For MnO (I-4m2), the aim is to find the biaxial strain in the (001) plane at which the mean nearest-neighbour distance becomes 1.9537 Å, within 0.0007 Å. This was done with LDA, using the unnamed code. Keep in mind that we can run it at -1.5, -0.75, 0, +0.75 and +1.5 %, and at no other setting.

At 0 %, the first calculation gave 1.9466 Å. The value so far is too low. Since stretching a crystal usually moves its atoms apart, the next setting belongs on the side that corrects this, so I tried +0.75 %, which gives 1.9501 Å. Drawing a straight line through the last two results puts the target at roughly +1.52 %. The closest setting I could use was +1.5 %, and it gave 1.9539 Å. That meets the target within the tolerance, so there was no need to go further. In all, the search used three runs.